Goal: a volume per atom of 13.97 Å³ for ZrSO (P4/nmm), within 0.01 Å³, set by strain along [110] under uniaxial stress. All runs are r2SCAN calculations in VASP. The answer must come from runs at 0, +1, +2 and +3 %, since these are the only settings that can be computed.

Starting at 0 % gives 13.78 Å³. Stretching a crystal usually gives it more volume. As the value is too low, +1 % is the next setting to try. It gives 13.84 Å³. The last two runs, joined by a straight line, meet the target at roughly +3.2 %. The next run is at +3 %: 13.97 Å³. This meets the target: +3 % gives 13.97 Å³, after three runs.

The following table summarizes each run in the sequence in which it was carried out.

| strain (%) | volume per atom (Å³) |
|---|---|
| 0 | 13.78 |
| 1 | 13.84 |
| 3 | 13.97 |